The aim of this search is to find which of 13 crystals that contain oxygen has a minimum direct gap of 2.30 eV, within 0.09 eV. The minimum direct gap is calculated with LDA in CP2K for one candidate at a time.

Each candidate's mean atomic mass is known from the outset and is listed below.

```
candidate                  mean atomic mass (u)
CaTiO3 (cubic perovskite)                  27.2
CaZrI2O2 (P4mm)                            69.5
TiSi2O6 (C222)                             22.2
ZrO2 (P2_1/c)                              41.1
ZrO2 (CdI2 type)                           41.1
ZrTiPb2O6 (P4mm)                           64.9
Ca3MgO4 (P4/mmm)                           26.1
BiOF (Pbcm)                                81.3
NaBiO3 (R3c)                               56.0
TiO2 (P6_222)                              26.6
SnSiO3 (Amm2)                              39.0
ZnO (rock salt)                            40.7
ZrTi2Pb3O9 (Pmm2)                          63.5
```

The choice was guided by a trend seen in earlier results for crystals that contain oxygen, namely that a higher mean atomic mass mostly comes with a smaller minimum direct gap.

Starting with TiO2, the calculated minimum direct gap is 3.52 eV. With the result too high, NaBiO3 is chosen next for its higher mean atomic mass of 56.0 u. It gives 0.58 eV. By a linear estimate from the last two runs, the target lies at a mean atomic mass of about 38.8 u. The calculation for the nearest remaining candidate, SnSiO3 with 39.0 u, gives 2.22 eV. The result agrees with the target of 2.30 eV within the tolerance, and the search among the crystals ends here.